### The effective hole mass of crystals that contain boron: a search for a given value

To find a crystal among 9 crystals that contain boron with an effective hole mass of 0.7 mₑ, within 0.1 mₑ, the candidates were calculated one by one with LDA, using GPAW 26.7.0. The structures used here had previously been relaxed with r2SCAN. Before the search, the minimum direct gap of every candidate was available from earlier work, and these values were tabulated as follows.

\begin{tabular}{lrr}
\hline
candidate & structure & minimum direct gap (eV) \\
\hline
GaBP2 & R3m & 1.251 \\
Zn2AgBO4 & I-42m & 1.309 \\
InBO3 & R-3c & 3.231 \\
GaB5As6 & Pmm2 & 0.387 \\
ZrBN2Cl & I-4m2 & 2.745 \\
AlB2PN2 & I-4m2 & 1.321 \\
B2PN & P-4m2 & 1.186 \\
AlAg2BS4 & I-4 & 2.019 \\
AlBP2 & P3m1 & 0.893 \\
\hline
\end{tabular}

The choice was guided by earlier results for crystals that contain boron, in which a larger minimum direct gap mostly went with a larger effective hole mass. The first candidate was GaBP2, whose effective hole mass came out as 0.3 mₑ. The result was too low. A candidate with a larger minimum direct gap was therefore chosen, AlAg2BS4 at 2.019 eV, and it gave 0.9 mₑ. The last two results, joined by a straight line, pointed to a minimum direct gap of about 1.763 eV. The nearest remaining candidate, AlB2PN2 with 1.321 eV, gave 0.4 mₑ. The closest value obtained was 0.9 mₑ, for AlAg2BS4. The results up to that point, read together with the rule used to choose candidates, indicated that the wanted crystal would have a minimum direct gap between 1.321 eV and 2.019 eV. Because no remaining candidate had a minimum direct gap within that range, the search was concluded after three runs without a match.